## Finding a crystal with a given gap between filled and empty levels among point defects in crystals that contain zinc

Which of 13 point defects in crystals that contain zinc has a gap between filled and empty levels of 1.937 eV, within 0.080 eV? The gap between filled and empty levels is calculated for one candidate at a time, with HSE06 in the unnamed plane-wave code. The table below gives the distance to the site's neighbours for each candidate. The values come from earlier calculations.

| candidate | crystal structure | defect | mean distance to neighbours (Å) |
|---|---|---|---|
| Cu2ZnSnS4 | I-42m | W-doped, cell of 40 atoms | 2.310 |
| ZnSnO3 | R-3 | Ge-doped, cell of 40 atoms | 2.278 |
| Cu2ZnSnSe4 | I-42m | Re-doped, cell of 40 atoms | 2.386 |
| ZnTe | wurtzite | P-doped, cell of 36 atoms | 2.820 |
| ZnCd5Se2S4 | Cm | Br-doped, cell of 24 atoms | 2.858 |
| La2Zn2SbAsO2 | P4mm | Cd-doped, cell of 32 atoms | 2.866 |
| Sr2ZnSb2 | Ibam | Sn-doped, cell of 30 atoms | 2.713 |
| InGaZnO4 | R3m | Mn-doped, cell of 28 atoms | 2.055 |
| ZnHg3Se2S2 | Pmm2 | P-doped, cell of 32 atoms | 2.453 |
| ZnS | P6_3mc | 16.7% Hg | 2.511 |
| Sr2ZnBiP | P2_1/m | Sn-doped, cell of 30 atoms | 2.662 |
| ZnGeO3 | R3c | Cd-doped, cell of 40 atoms | 2.107 |
| ZnAg2SiO4 | Pc | Hg-doped, cell of 32 atoms | 2.211 |

Among point defects in crystals that contain zinc, earlier results link distance to the site's neighbours and gap between filled and empty levels. A larger distance to the site's neighbours mostly means a smaller gap between filled and empty levels. We pick candidates on that basis.

We begin with W-doped Cu2ZnSnS4 and get 0.959 eV.

That is too low. So a crystal with a smaller distance to the site's neighbours is next: Cd-doped ZnGeO3, with 2.107 Å. It gives 3.563 eV.

A linear estimate from the last two results gives a distance to the site's neighbours of about 2.234 Å. The closest remaining candidate is Hg-doped ZnAg2SiO4 (2.211 Å). Its result is 1.891 eV.

This crystal matches the target. The search ends.